Setting the mean nearest-neighbour distance of In3Cu2Ag5 (Pm) through the choice of biaxial strain in the (001) plane

At which biaxial strain in the (001) plane does the mean nearest-neighbour distance of In3Cu2Ag5 (Pm) come to 2.763 Å, within 0.001 Å? This is determined with MACE-MPA-0 in MACE. Calculations are available only at -3, -1.5, 0, +1.5 and +3 %.

The first run, at 0 %, gives 2.754 Å.
This falls short of the target, and a single point does not show which way to move. A run at +3 % gives 2.736 Å.
From a straight line through the last two results, the target lies at about -1.5 %. We run at -1.5 %, the nearest setting available, and obtain 2.758 Å.
A straight line through the last two runs reaches the target at about -2.5 %. The nearest available setting, -3 %, gives 2.763 Å.
The target of 2.763 Å is thus met within tolerance, after four runs.